This section finds the share of Ga replaced by Al at which the longitudinal speed of sound of Ga2TeS2 (I4_1md) comes to 4.0 km/s, within 0.1 km/s, using calculations with PET-OMAD-S in UPET 0.3.1. Calculations are available only at 25, 50, 75 and 100 %.

The calculation at 25 %, the first in the series, gives 3.6 km/s.

At the first setting, which lies at the edge of the range, the value was too low. The search continues on the only side left, with 50 %, and the result is 3.8 km/s.

A straight line through the last two runs reaches the target at about 75 %. The nearest available setting is 75 %, which gives 4.0 km/s.

This meets the target of 4.0 km/s within the tolerance, which ends the search.

For reference, the runs are summarized below in the order in which they were performed.

| share replaced (%) | longitudinal speed of sound (km/s) |
|---|---|
| 25 | 3.6 |
| 50 | 3.8 |
| 75 | 4.0 |